# Screening crystals that contain yttrium for a target elastic constant C33

Among 12 crystals that contain yttrium, the aim is an elastic constant C33 of 384.1 GPa within 10.0 GPa. Candidates are calculated one after another with PET-OMat-S in UPET.

Listed below is the formation energy for each candidate, as found in earlier calculations.

| candidate | structure | formation energy (eV/atom) |
|---|---|---|
| Y2InPdSn4 | P4/mmm | -0.563 |
| Y3Sc2GaN6 | P3m1 | -1.492 |
| YSc4N5 | R-3m | -1.900 |
| YTaP2Cl2 | R-3m | -0.652 |
| LiY2ZnIn2 | P-6m2 | -0.408 |
| Y4TaN5 | I4 | -1.643 |
| Y3Sc2AlN6 | P3m1 | -1.644 |
| YGa2 | P6/mmm | -0.654 |
| LaYAl4Rh6 | P6/mmm | -0.890 |
| YScN2 | P4/mmm | -1.798 |
| Y2Sc4GaN7 | R3m | -1.587 |
| YScSn | I4/mmm | -0.668 |

Among crystals that contain yttrium, a higher formation energy has mostly gone with a lower elastic constant C33 in earlier results, and the search uses this as a guide.

A first calculation, for LaYAl4Rh6, yields an elastic constant C33 of 238.7 GPa. The next candidate, Y3Sc2GaN6, has a lower formation energy (-1.492 eV/atom), as the last result was too low. It gives 342.8 GPa. The last two results, joined by a straight line, point to a formation energy of about -1.731 eV/atom. Taking YScN2 (-1.798 eV/atom), the closest remaining, gives 340.5 GPa. The result for YScN2 moved away from the target, against the rule of thumb, so the formation energy is not all that counts. The search continues. With the value below the target, YSc4N5 is tried next for its lower formation energy of -1.900 eV/atom. The result is 388.9 GPa. The target of 384.1 GPa is met within the tolerance by this crystal, and no further candidates are needed.